Using Quantum ESPRESSO with PBE, we go through 11 crystals of four elements, one at a time, to find a minimum direct gap of 1.20 eV within 0.10 eV.

From earlier calculations we already know the formation energy of each candidate:

```
candidate   structure  formation energy (eV/atom)
Mg2ZnCdO4          Pm                     -1.8857
Pb8Te3Se4S       P3m1                     -0.3976
NbGaPb2O6      P4/mmm                     -1.8274
YScAl2O6          R32                     -3.2016
La2YScO6           Pm                     -3.4127
Ge2SnTeSe2       P3m1                     -0.2398
KNa2SbI6         P4/m                     -0.9152
Ba2ScNbO6      P4/mmm                     -3.0662
BaHfAl2O6        Imm2                     -2.8960
Y4PClO4          P2/m                     -3.0219
ScZn4InO7    P6_3/mmc                     -1.8106
```

Earlier results for crystals of four elements show that those with a higher formation energy mostly have a smaller minimum direct gap. We use this to guide the choice.

The first candidate is Y4PClO4, with a minimum direct gap of 1.60 eV. Too high. We move to BaHfAl2O6, whose formation energy is higher at -2.8960 eV/atom, and get 3.94 eV. With BaHfAl2O6, the result went the wrong way, so the formation energy clearly is not the whole story. We keep searching. We need to come down, so we try a higher formation energy: KNa2SbI6 at -0.9152 eV/atom, which gives 0.48 eV. Too low. We move to NbGaPb2O6, whose formation energy is lower at -1.8274 eV/atom, and get 1.31 eV. A linear estimate from the last two results points to a formation energy near -1.7065 eV/atom. Among those left, ScZn4InO7 is closest with -1.8106 eV/atom, and its result is 1.24 eV. That matches the target of 1.20 eV, so this is the crystal we were looking for, found after five runs.